Goal: find, among 15 films that contain arsenic, a crystal whose ionisation energy is 5.830 eV give or take 0.050 eV. Method: LDA, code: VASP, one crystal per run. The following table collects the band gap of the candidates from earlier calculations.

| candidate | crystal structure | film | band gap (eV) |
|---|---|---|---|
| AlInAsP(11-20) | R3m | 10.1 Å | 0.81 |
| Al2Ga2InAs5(11-20) | R3m | 6.1 Å | 0.20 |
| Ga2InAs3(100) | Imm2 | 8.1 Å | 0.91 |
| GaIn2As3(100) | I-4m2 | 4.2 Å | 1.10 |
| Al2Ga3As2P3(11-20) | R3m | 7.8 Å | 1.04 |
| Ga3As2N(11-20) | P3m1 | 3.7 Å | 2.05 |
| AlAs(10-10) | wurtzite | 3.4 Å | 2.41 |
| Ga3AlAs4(010) | Cm | 6.0 Å | 0.78 |
| Al2AsP(11-20) | P3m1 | 3.9 Å | 2.03 |
| AlGa4As3P2(11-20) | R3m | 5.9 Å | 0.18 |
| Al3GaAsP3(11-20) | R3m | 3.9 Å | 1.96 |
| GaInAsP(11-20) | R3m | 4.0 Å | 1.59 |
| Ga3AsP2(11-20) | P3m1 | 5.8 Å | 0.17 |
| LiBeAs(001) | P4/nmm | 6.1 Å | 1.22 |
| GaInAsN(11-20) | P3m1 | 7.1 Å | 0.25 |

Earlier results for films that contain arsenic show that those with a larger band gap mostly have a higher ionisation energy. We use this to guide the choice among the candidates.

For Ga3As2N(11-20), the first candidate, the ionisation energy is 5.743 eV. Since we fell short, we look for a larger band gap. AlAs(10-10), at 2.41 eV, gives 5.808 eV. This is within the tolerance, so the search ends with this crystal after two runs.